Among 14 nitrogen-doped crystals, the task is to identify a crystal whose maximum gap near the Fermi level equals 1.921 eV within 0.100 eV. Each candidate in turn is calculated with PBEsol in Quantum ESPRESSO. Earlier calculations give the change in volume per atom for each candidate, as shown in the following table.

```
candidate	crystal structure	defect	change in volume (%)
ScZnGaO4	R3m	N-doped, cell of 28 atoms	0.482
SiC	R3m	N-doped, cell of 40 atoms	-0.501
IClO	R-3	N-doped, cell of 36 atoms	-0.266
RbNaH2O2	Pm	N-doped, cell of 36 atoms	0.264
InCuO2	R-3m	N-doped, cell of 28 atoms	0.302
Na2Mn3O7	P-1	N-doped, cell of 24 atoms	-0.141
LaTa3O9	C2/m	N-doped, cell of 26 atoms	0.795
HfTiO4	P-42_1m	N-doped, cell of 24 atoms	1.151
ZrSi3O8	C2	N-doped, cell of 24 atoms	1.968
Ba2TiPbO6	Fm-3m	N-doped, cell of 30 atoms	0.702
Si3GeO8	P-4	N-doped, cell of 24 atoms	1.377
MnS	R-3m	N-doped, cell of 28 atoms	-4.978
MgCO3	R-3c	N-doped, cell of 30 atoms	0.911
TiO2	P4_2/mnm	N-doped, cell of 24 atoms	0.684
```

For nitrogen-doped crystals, it is known from earlier results that the change in volume per atom and the maximum gap near the Fermi level mostly rise together: those with a larger change in volume per atom tend to have a larger maximum gap near the Fermi level. This served as a guide in choosing. The first candidate is N-doped TiO2, and its maximum gap near the Fermi level comes out as 1.209 eV. With the result too low, N-doped ZrSi3O8 is chosen next for its larger change in volume per atom of 1.968 %. It gives 3.643 eV. A straight line through the last two results puts the target at a change in volume per atom of about 1.060 %. Of the remaining candidates, N-doped HfTiO4 comes nearest, with 1.151 %, and it gives 1.930 eV. This value meets the target within the tolerance, so this crystal is the one being looked for.